Longitudinal speed of sound of crystals that contain phosphorus: search for a set value

Task: among 11 crystals that contain phosphorus, find one with a longitudinal speed of sound of 4.789 km/s (tolerance 0.100 km/s). Method: PET-OMat-S, in UPET, one candidate per run.

Volume per atom of the candidates, from earlier calculations:

| candidate | structure | volume per atom (Å³) |
|---|---|---|
| Al2Ga2SbAsP2 | P-4 | 23.58 |
| CdCuGe2P4 | I-4 | 21.02 |
| Zn2Ge2Sb3P | C2 | 27.05 |
| Ga8SbP7 | Cm | 21.88 |
| AlGaSbP | Pmm2 | 25.21 |
| Al2PN | R-3m | 11.99 |
| Al3Sb2P | Imm2 | 26.68 |
| B4PN3 | Amm2 | 7.38 |
| Al2Ga3Sb2As2P | Cm | 25.46 |
| Al2Ga4As3P3 | P1 | 22.24 |
| AlGa3InAs4P | Cm | 24.18 |

The choice is guided by earlier results for crystals that contain phosphorus, in which those with a larger volume per atom mostly have a lower longitudinal speed of sound. Starting with Al2PN, the longitudinal speed of sound comes out as 7.987 km/s. Too high, so a crystal with a larger volume per atom is next: Ga8SbP7, with volume per atom 21.88 Å³. It gives 5.441 km/s. Estimate (straight line, last two results): volume per atom of 24.41 Å³. Remaining candidate closest to it: AlGa3InAs4P, 24.18 Å³. Result: 4.812 km/s. The target is 4.789 km/s, and this crystal meets it. Total: three runs.